To find the share of Sb replaced by P at which the lattice parameter c of YSb (rock salt) comes to 5.59 Å within 0.03 Å, we ran PBEsol calculations in VASP. Only the settings 0, 33.3, 66.7 and 100 % were available for the runs.

The search began at 33.3 %. The result was 5.98 Å. The value was above the target. Since the direction was not yet known, we tried 100 % next and got 5.60 Å. This was close enough to 5.59 Å, which ended the search after two runs.